## Share of Ga replaced by Al required for a given lattice parameter a of GaInP2 (P3m1)

For GaInP2 (P3m1), the share of Ga replaced by Al is varied until the lattice parameter a equals 7.999 Å within 0.001 Å. Each run uses PBEsol in VASP. Only the settings 0, 25, 50, 75 and 100 % are accessible to the calculations.

At 0 %, the first calculation yields 7.985 Å. The first run used the outermost setting and gave a value that is too low. Only settings on one side remain, so the next run uses 25 %. It gives 7.988 Å. Continuing in the same direction, the next run is at 50 %. It gives 7.999 Å. Result 7.999 Å at 50 % satisfies the target. The search ends after three runs.